# Identification of a crystal of prescribed effective hole mass among crystals of space group P321

For 11 crystals of space group P321, the effective hole mass is computed one by one with PBEsol using VASP, until a value of 0.5 mₑ within 0.1 mₑ is found. The minimum direct gap of each candidate is known from earlier calculations and is listed in the following table.

| candidate | minimum direct gap (eV) |
|---|---|
| Ba3TaGa3Si2O14 | 3.90 |
| Ba3NbGa3Si2O14 | 3.63 |
| Rb3Sb2Cl9 | 2.36 |
| Mg4Ta2O9 | 1.13 |
| K3Sb2Cl9 | 2.57 |
| Cs3Sb2Cl9 | 2.22 |
| GeSnO4 | 2.27 |
| Sr3TaIn3Si2O14 | 3.01 |
| CaH12Cl2O6 | 5.07 |
| CaH12Br2O6 | 4.15 |
| SnCO4 | 0.91 |

Earlier results for crystals of space group P321 show that a larger minimum direct gap mostly goes with a larger effective hole mass. This is used to guide the choice of candidates.

The first candidate is CaH12Cl2O6, and its effective hole mass comes out as 1.7 mₑ.

As the value lies above the target, Ba3NbGa3Si2O14 is selected, having a smaller minimum direct gap of 3.63 eV. It gives 3.0 mₑ.

With Ba3NbGa3Si2O14, the distance to the target increases, so the minimum direct gap cannot be the only relevant quantity. The search is carried on. As the value lies above the target, SnCO4 is selected, having a smaller minimum direct gap of 0.91 eV. It gives 0.5 mₑ.

This crystal is accordingly taken as the one that was looked for, and no further crystals are examined.